**Which biaxial strain in the (0001) plane gives Zr10Al3Sb3 (P-62m) the wanted density**

Here is how I found the biaxial strain in the (0001) plane at which Zr10Al3Sb3 (P-62m) has a density of 6.44 g/cm³, to within 0.02 g/cm³. All runs were done with SevenNet-l3i5 in SevenNet. The settings open to us are -2.4, -1.2, 0, +1.2 and +2.4 %, and no other values can be run.

I started at +1.2 % and got 6.37 g/cm³. The value so far was too low, and since stretching a crystal usually lowers its density, the next setting had to lie on the side that corrects this. I chose -1.2 %, which gave 6.52 g/cm³. A straight line through the last two runs reaches the target at about +0.1 %, and the nearest setting available is 0 %, which gave 6.45 g/cm³. Since this lies within the tolerance, the search was complete after three runs.